# Finding the biaxial strain in the (111) plane at which HgSe (zinc blende) reaches a target strain normal to the plane

We determine at what biaxial strain in the (111) plane the strain normal to the plane of HgSe (zinc blende) comes to -1.23 % within a tolerance of 0.20 %. The calculations are carried out with PBEsol in GPAW 26.7.0. The setup permits computations at -2.4, -1.2, +1.2 and +2.4 %, and no further settings are included in the series.

At -2.4 %, the starting point of the search, the result is 2.28 %.

As the current result is too high and a crystal that is stretched in a plane usually gets thinner across it, the search continues on the side this indicates, with +1.2 %. That run gives -1.10 %.

The target of -1.23 % is thus met within the tolerance, which concludes the search.